This memo describes a search for the number of layers at which WS2 (P6_3/mmc) has an electron affinity of 3.951 eV, within 0.010 eV. Each run is a calculation with PW91 in VASP. Structural relaxation was done in advance with rev-vdW-DF2, and these calculations start from the relaxed structures. Calculations can be run only at the following settings: 1, 2, 3 and 5 layers.

A first run at 3 layers gives 4.037 eV.

Since the result is too high and the direction is not known from a single run, we try 2 layers. This gives 3.956 eV.

This is within the tolerance, so the search ends here after two runs.